# Cu (hcp): adjusting strain along [0001] under uniaxial stress to reach a wanted Fermi velocity

To see at which strain along [0001] under uniaxial stress Cu (hcp) attains a Fermi velocity of 10.170 ×10⁵ m/s, within 0.005 ×10⁵ m/s, we run a sequence of calculations with SCAN in VASP. The calculations are limited to a fixed set of settings, namely -1.6, -0.8, 0, +0.8 and +1.6 %, and no values in between are available.

The first calculation is done at 0 %. It gives 10.104 ×10⁵ m/s. We are too low, but one run does not show which direction raises the value. A second run at +0.8 % gives 10.150 ×10⁵ m/s. The step helped but fell short, so we push on to +1.6 %, which yields 10.168 ×10⁵ m/s. This is within the tolerance, and the search is complete after three runs.